The question is which strain along [100] under uniaxial stress brings the density of HfO2 (P4_2/nmc) to 10.66 g/cm³, within 0.01 g/cm³. Calculations with PET-OMAD-S in UPET answer it. The available settings are -1.5, 0, +1.5 and +3 %. No others can be run.

The first run, at +3 %, gives 10.60 g/cm³. The value so far is too low. It is known that stretching a crystal usually lowers its density. This points to +1.5 %. The run there gave 10.66 g/cm³. This matches the target within the tolerance. The search ends here.